Which of the 10 crystals of space group P-6m2 has an elastic constant C44 of 17.7 GPa, to within 4.0 GPa? Calculations with SevenNet-l3i5 in SevenNet 0.13.0 answer this, taking one candidate at a time. Known volume per atom of the candidates (earlier calculations):

| candidate | volume per atom (Å³) |
|---|---|
| ZnGa2PbO6 | 12.36 |
| Al2TlCuO4 | 11.81 |
| HfVN2 | 10.29 |
| Hf2Ta3NbN6 | 11.12 |
| Zr2Ta3NbN6 | 11.20 |
| MgHfInC | 18.21 |
| Ti2Ta3NbN6 | 10.51 |
| Co5Pd | 11.81 |
| Cu6PtRh | 12.70 |
| ScZr4AlN2 | 17.16 |

In earlier results for crystals of space group P-6m2, the elastic constant C44 mostly falls as the volume per atom rises: a larger volume per atom goes with a lower elastic constant C44. The candidates are chosen accordingly.

The first run, on Zr2Ta3NbN6, yields 146.8 GPa. Since the value lies above the target, MgHfInC is chosen for its larger volume per atom of 18.21 Å³. It yields 16.8 GPa. With this result the crystal matches the target of 17.7 GPa within the tolerance, and the search stops.